## Selection from crystals that contain antimony by volume per atom

Among 14 crystals that contain antimony, a crystal with a volume per atom of 25.7 Å³, within 0.6 Å³, is sought. Each candidate is calculated in turn with PET-OMat-S using UPET 0.3.1.

Known values of mean atomic mass for all candidates are given below.

\begin{tabular}{lrr}
\hline
candidate & structure & mean atomic mass (u) \\
\hline
SrTiNi2Sb2 & R3m & 83 \\
Al4SbAsN2 & P3m1 & 42 \\
Na4Sb4Se7S & R3m & 73 \\
Ga4BiSbAsP & Cm & 89 \\
GaSb2AsP2 & P3m1 & 75 \\
InAlSb2 & I-42d & 96 \\
AlIn2SbAs2 & Cm & 88 \\
Ga4In3Sb7 & R3m & 105 \\
Ca2Pb3Sb3 & P-4m2 & 133 \\
Ga4In4SbAs5P2 & Fmm2 & 81 \\
GaIn2Sb3 & P3m1 & 111 \\
Ga3Sb3As2N4 & Cm & 65 \\
Ga2SbAs & P-4m2 & 84 \\
AlBSbAs & R3m & 59 \\
\hline
\end{tabular}

Earlier results for crystals that contain antimony show that a higher mean atomic mass mostly comes with a larger volume per atom. This trend guides the choice of candidates.

For Al4SbAsN2, the first candidate, the volume per atom comes out as 16.2 Å³. Too low. Moving to a higher mean atomic mass, the next candidate is Ga4In4SbAs5P2 (81 u), with a result of 26.6 Å³. A straight line through the last two results puts the target at a mean atomic mass of about 78 u. Of the remaining candidates, GaSb2AsP2 comes nearest (75 u) and gives 30.0 Å³. With GaSb2AsP2, the result moved away from the target instead of toward it. The mean atomic mass evidently does not account for everything, and the search continues. Since the value exceeds the target, a crystal with a lower mean atomic mass is chosen next. This is AlBSbAs, at 59 u, which gives 21.2 Å³. Linear estimation from the last two results places the target near a mean atomic mass of 67 u. The closest remaining candidate is Ga3Sb3As2N4, at 65 u, which gives 18.6 Å³. Contrary to expectation, Ga3Sb3As2N4 gave a result further from the target, so the mean atomic mass is not the sole determinant. The search proceeds. With the result too low, the search turns to a higher mean atomic mass. Na4Sb4Se7S, with 73 u, gives 26.1 Å³. This crystal therefore meets the criterion, and the search stops after six runs.